Tuning the in-plane stress of ScAlO3 (Cm) by biaxial strain in the (100) plane

At which biaxial strain in the (100) plane does ScAlO3 (Cm) reach an in-plane stress of -3.99 GPa, within 0.40 GPa? We answer this with PBE calculations in VASP 6.6.1. Runs can only be done at -2, -1, +1 and +2 %.

The first run, at -1 %, gives -2.12 GPa. It is known that more stretching needs more tensile stress. As the current value is too high, the search moves to -2 % and obtains -4.20 GPa.

The target of -3.99 GPa is thus met within the tolerance after two runs. An interpolation between runs gives about -1.90 % for exactly -3.99 GPa.